Our question: at what shear strain between [110] and [001] does the Fermi velocity of ZrN (rock salt) reach 10.268 ×10⁵ m/s, within 0.005 ×10⁵ m/s? We answer it with PBEsol calculations in VASP. The available settings are 0, +0.75, +1.5 and +2.25 %. No values in between can be computed here.

The first run is at 0 %. It gives 10.298 ×10⁵ m/s.

The first run sat at the edge of the available settings. Its result was too high, so every remaining candidate lies on one side. We try +1.5 % and get 10.230 ×10⁵ m/s.

Draw a straight line through the last two runs. It reaches the target at about +0.66 %. The nearest available setting is +0.75 %. It gives 10.269 ×10⁵ m/s.

This is within the tolerance, and the search ends. In total we made three runs.